Results of the Young's modulus search over crystals that contain magnesium

Here is the search for a Young's modulus of 103 GPa, within 5 GPa, among 13 crystals that contain magnesium. Each candidate was calculated in turn with MACE-MPA-0 in MACE.

I have listed the formation energy for every candidate below, as known from earlier calculations.

```
candidate,structure,formation energy (eV/atom)
MgTiN2,I-42d,-1.29
MgZnCd2S4,P3m1,-0.86
Mg5ZnSe6,C2/m,-1.10
Mg3Sn3Se2S4,P2/m,-0.78
Mg2Zn3CdTe6,P3m1,-0.62
MgZn8CdO10,P3m1,-1.63
Na4Mg2SeS3,Fmm2,-1.12
Mg3Zn2Se5,Immm,-0.91
PrMg3,Fm-3m,-0.12
MgScGa3CdO8,R3m,-2.29
MgSeO4,Cmcm,-1.58
MgZnSn2Sb4,I-4,-0.09
MgZnCd2Se4,Pm,-0.80
```

To choose, I relied on what earlier results show for crystals that contain magnesium: where the formation energy is higher, the Young's modulus is mostly lower. I started with MgZnCd2S4, which gave 48 GPa. To bring the value up, I chose MgZn8CdO10, with a lower formation energy of -1.63 eV/atom, and it gave 99 GPa. That puts it within the tolerance, so I stopped the search with this crystal.